At which strain along [010] under uniaxial stress does the mean nearest-neighbour distance of Ti3Sn (Cmcm) reach 2.743 Å, within 0.001 Å? We answer this with LDA calculations in SIESTA. The settings available for the runs are -1, 0, +1 and +2 %, and no others.

Run one is at 0 %. It gives 2.761 Å. That is too high. One run does not show which way to go, so a second run follows at +2 %. It gives 2.744 Å. This meets the target of 2.743 Å within the tolerance. The search is complete.